Which strain along [100] under uniaxial stress gives Ge6SnTe6Se (Cm) a mean nearest-neighbour distance of 2.812 Å? We accept results within 0.001 Å. The calculations use GPAW 26.7.0 with PBE. Only a fixed set of settings can be used. These are 0, +1.5, +3 and +4.5 %.

Our first calculation is at 0 %. It yields 2.819 Å. The first setting lies at the end of the range. Its value is too high. So the search continues on the one side that is left, with +1.5 %. This gives 2.812 Å. This meets the target. The search is over after two runs.